Here the aim is to find, among 9 crystals of space group P3m1 that contain phosphorus, one with a band gap of 0.510 eV, within 0.060 eV. The calculations use rSCAN in VASP and cover one candidate at a time. The table below lists the volume per atom of each candidate. These values come from earlier calculations.

| candidate | volume per atom (Å³) |
|---|---|
| GaAlP2 | 20.3 |
| NaPTeSe | 31.7 |
| Ga3As2P | 21.9 |
| GaIn2Sb2P | 29.9 |
| B2SbP | 14.8 |
| In3As2P | 27.5 |
| GaIn2P3 | 23.8 |
| HgSiPN | 17.3 |
| Al3As2P | 22.0 |

For crystals of space group P3m1 that contain phosphorus, a larger volume per atom mostly goes with a smaller band gap. The search uses this as a guide. The search begins with HgSiPN, which gives 0.341 eV. This falls short of the target. The next crystal, B2SbP, has a smaller volume per atom of 14.8 Å³. Its result is 0.514 eV. That matches the target. No further crystal needs to be checked.